**Screening of crystals that contain silver for a chosen band gap**

Which of 12 crystals that contain silver reaches a band gap of 1.4 eV? A deviation of up to 0.1 eV is accepted. The candidates are calculated one after the other, using r2SCAN in GPAW 26.7.0. The geometries come from a prior relaxation with PBE.

The following table gives each candidate with its mean atomic mass, known beforehand.

```
candidate    structure  mean atomic mass (u)
LiTaNbAgO6          R3                 48.47
AlAgO2            R-3m                 41.71
Ag2P2Te3S3          Cm                 75.67
K2GaAgF6         Fm-3m                 36.98
AgMo            P4/nmm                101.91
InAgTeS             C2                 95.59
Cs2AgSbCl6       Fm-3m                 70.81
TiAg3       Cu3Au type                 92.87
AgPt            P4/mmm                151.48
AgInTe2         P4/mmm                119.47
Ag3Pt       Cu3Au type                129.67
Ag2Au        CdI2 type                137.57
```

The choice of candidates relies on earlier results for crystals that contain silver. There, the band gap mostly falls as the mean atomic mass rises. Those with a higher mean atomic mass mostly have a smaller band gap.

Ag2P2Te3S3 is calculated first. It gives 0.8 eV. Since the value is too low, LiTaNbAgO6 follows. Its mean atomic mass of 48.47 u is lower. The calculation gives 2.6 eV. A straight line through the last two results puts the target at a mean atomic mass of about 66.60 u. Among those left, Cs2AgSbCl6 comes nearest, at 70.81 u. It gives 1.7 eV. Outcome: no crystal found. Range expected for the mean atomic mass: 70.81 u to 75.67 u. This range follows from the results so far and the search rule. No untried candidate lies within it. Closest result: 1.7 eV, obtained for Cs2AgSbCl6. Runs made in total: three runs.